At which strain along [001] under uniaxial stress does SiGeO4 (P2_1/c) reach a volume per atom of 8.579 Å³, within 0.006 Å³? We determine this by PET-OMAD-S calculations with UPET 0.3.1. For this question, only the settings -1.5, -0.75, 0, +0.75 and +1.5 % are open to us in the runs.

The first run, at +1.5 %, gives 8.671 Å³. Known from physics: stretching a crystal usually gives it more volume. With the current value too high, the search moves to 0 % and obtains 8.610 Å³.

From a linear estimate through the two most recent runs, the target should lie at about -0.76 %. The next run is at -0.75 %, the nearest available setting, and gives 8.579 Å³. With this, the target of 8.579 Å³ is met within the tolerance, and the search stops.